**Identifying a crystal of suitable minimum direct gap among crystals that contain chlorine**

The search covers 8 crystals that contain chlorine and seeks a minimum direct gap of 5.9 eV, within 0.2 eV. The minimum direct gap of each candidate is calculated separately with BLYP+D3 in SIESTA 5.4.2. The table below lists the volume per atom of every candidate, taken from earlier calculations.

```json
[
  {"candidate": "CdHgCl4 (C2/m)", "volume per atom (Å³)": 24.997},
  {"candidate": "K2Au2I3Cl3 (Fmm2)", "volume per atom (Å³)": 37.197},
  {"candidate": "Ba4ClF7 (Pm)", "volume per atom (Å³)": 21.248},
  {"candidate": "Ca4ClF7 (Pm)", "volume per atom (Å³)": 15.553},
  {"candidate": "MgCdCl4 (C2/m)", "volume per atom (Å³)": 23.716},
  {"candidate": "Cs2Au2I3Cl3 (Fmm2)", "volume per atom (Å³)": 39.993},
  {"candidate": "Rb2Au2I3Cl3 (Fmm2)", "volume per atom (Å³)": 38.011},
  {"candidate": "ZnCdCl4 (C2/m)", "volume per atom (Å³)": 23.082}
]
```

For crystals that contain chlorine, earlier results indicate that the volume per atom and the minimum direct gap mostly move in opposite directions: a larger volume per atom tends to accompany a smaller value of minimum direct gap. The choice of candidates follows this.

The first candidate is Cs2Au2I3Cl3, with a minimum direct gap of 0.4 eV. Because the result is too low, Ba4ClF7 is calculated next. Its volume per atom of 21.248 Å³ is smaller, and it yields 5.9 eV. This crystal matches the target 5.9 eV, so the search stops here after two runs.